Looking for a transverse speed of sound of 3.01 km/s within 0.10 km/s among 9 crystals of two elements, calculating one candidate at a time with PBEsol in the unnamed code.

Each candidate's mean nearest-neighbour distance is known from previous calculations and listed below.

| candidate | structure | mean nearest-neighbour distance (Å) |
|---|---|---|
| ZrAg | P4/nmm | 2.88 |
| TaMo2 | P-3m1 | 2.73 |
| SiC4 | R-3m | 1.60 |
| V2In | I4/mmm | 2.60 |
| OsPb | P2_13 | 2.75 |
| MoB2 | P6_3/mmc | 1.93 |
| TiAl3 | Pmm2 | 2.78 |
| InPd7 | Fm-3m | 2.77 |
| MoC | NiAs type | 2.19 |

In earlier results for crystals of two elements, those with a larger mean nearest-neighbour distance mostly showed a lower transverse speed of sound. So we lean on the mean nearest-neighbour distance when choosing. Run 1 is OsPb, and the transverse speed of sound comes out as 1.25 km/s. Too low, so we chose V2In, with a smaller mean nearest-neighbour distance of 2.60 Å. It gives 3.44 km/s. Going by a linear estimate, the target sits at a mean nearest-neighbour distance of about 2.63 Å. We ran TaMo2 (2.73 Å), the closest left, and got 2.87 km/s. Search closed after three runs without a hit. Going by the results so far and the rule we used to steer the search, the crystal we want should have a mean nearest-neighbour distance between 2.60 Å and 2.73 Å, but none of the remaining candidates falls in that window. The closest was TaMo2, at 2.87 km/s.